### A search through crystals that contain copper for a wanted maximum zone-centre phonon frequency without LO shift

In this section I try to find which of 14 crystals that contain copper has a maximum zone-centre phonon frequency without LO shift of 327.8 cm⁻¹ to within 20.0 cm⁻¹, calculating the maximum zone-centre phonon frequency without LO shift of one candidate after another with optB88-vdW in SIESTA 5.4.2. For each candidate, the mean atomic mass is already known, as shown in the table below.

```
candidate    structure  mean atomic mass (u)
NaCu2      cubic Laves                 50.03
LiCuO2            C2/m                 25.62
CuSnO2            P4mm                 53.56
CuAg           WC type                 85.71
MgCu         CsCl type                 43.93
V6NiCu            Pm-3                 53.49
Cu2O             Pn-3m                 47.70
CoCuAgSn          Pmmm                 87.26
MgCuPdSn         F-43m                 78.25
AlCu2Ag           R-3m                 65.49
CuBr            P4/nmm                 71.72
CuAg3Cl4         P-43m                 66.12
LaCu2           P6/mmm                 88.67
InCuSe2          P-4m2                 84.08
```

Previous results for crystals that contain copper reveal a tendency for a higher mean atomic mass to accompany a lower maximum zone-centre phonon frequency without LO shift, and the candidates were chosen with this in mind.

The search begins with MgCuPdSn, for which the calculation gives 250.3 cm⁻¹.

The result is too low, which points to a lower mean atomic mass. The next candidate is therefore CuAg3Cl4, with a mean atomic mass of 66.12 u, and it gives 225.1 cm⁻¹.

The value for CuAg3Cl4 moved away from the target instead of toward it, so the mean atomic mass is not the whole story, and further candidates were tried. Since the result is too low, I chose a crystal with a lower mean atomic mass next, namely V6NiCu (53.49 u), and it gives 318.4 cm⁻¹.

Since this result lies within the tolerance, this crystal is the one being looked for, and the search was complete after three runs.